Using VASP 6.6.1 with RPBE, we search for the strain along [111] under uniaxial stress at which the mean nearest-neighbour distance of TiN (rock salt) equals 2.148 Å to within 0.001 Å. We are restricted here to a fixed set of settings, namely -2, -1, 0, +1 and +2 %.

The first run, at 0 %, gives 2.140 Å. We know that stretching a crystal usually moves its atoms apart. With the current value too low, this points to +2 % as the next setting, and the run there gives 2.148 Å. The result is within the tolerance of the target value, so no further runs are needed. In total the search took two runs.